Using GPAW 26.7.0 with HSE06@PBE, a series of runs for Ba2ZrSnO6 (P4/mmm) was made to locate the strain along [001] under uniaxial stress that gives a minimum direct gap of 4.54 eV to within 0.03 eV. The geometries used here come from an earlier relaxation with PBEsol. At -1.5, 0, +1.5 and +3 %, and at no other setting, runs could be performed.

At +3 %, the initial value is 4.01 eV. The first run was made at one end of the available range, and its result was too low. Only settings on one side of it therefore remain, and the next run uses 0 %, which gives 4.36 eV. Joining the last two runs by a straight line gives an estimate of about -1.5 %, and the closest setting that can be used, -1.5 %, gives 4.54 eV. This lies within the tolerance, so the search ends here.